## Searching crystals of space group R-3m for a target maximum zone-centre phonon frequency without LO shift

I looked for a crystal among 13 crystals of space group R-3m with a maximum zone-centre phonon frequency without LO shift of 592 cm⁻¹, give or take 20 cm⁻¹. Each candidate was calculated in turn with MACE-MPA-0 in MACE.

This table gives the mean atomic mass of each candidate, known before the search.

```
candidate   mean atomic mass (u)
Sc4GaN5                    31.96
FeCo6                      58.49
GeB4                       23.17
CoNi4Si10                  38.30
BaPbO2                     94.13
Zr4HfCN4                   61.14
AlIn4N5                    55.63
RhAgO2                     60.69
ZnCoTe2                    94.88
GeSnS2                     63.86
Cs4TiSnI12                123.39
CsRbH2                     55.10
LaCuO2                     58.61
```

Earlier results for crystals of space group R-3m show that those with a higher mean atomic mass mostly have a lower maximum zone-centre phonon frequency without LO shift. I used this to guide the choice. I began with CsRbH2 and got 745 cm⁻¹. Too high. I moved to GeSnS2, whose mean atomic mass is higher at 63.86 u, and got 235 cm⁻¹. Linear estimate: mean atomic mass of about 57.73 u. Nearest candidate left: FeCo6 (58.49 u), result 233 cm⁻¹. For FeCo6 the value went the wrong way despite its mean atomic mass. The rule of thumb does not hold every time, and I carried on. Since the result is below the target, I picked AlIn4N5, with a lower mean atomic mass of 55.63 u. Its result is 584 cm⁻¹. That matches the target of 592 cm⁻¹ within the tolerance, so this crystal is the one, found after four runs.